## Finding the thickness of a film with (100) faces that gives Al4GaAs5 (I-4) a set ionisation energy

We want to find the thickness of a film with (100) faces at which the ionisation energy of Al4GaAs5 (I-4) reaches 4.777 eV, within 0.020 eV. We answer this with calculations using r2SCAN in VASP. The structures used here come from an earlier relaxation with PBEsol. The runs are limited to 4.5, 9, 13.5 and 18 Å.

The first result, at 13.5 Å, is 5.105 eV. This is above the target. We cannot yet tell which way to move. A second run at 4.5 Å gives 4.788 eV. This is within the tolerance, and the search is finished.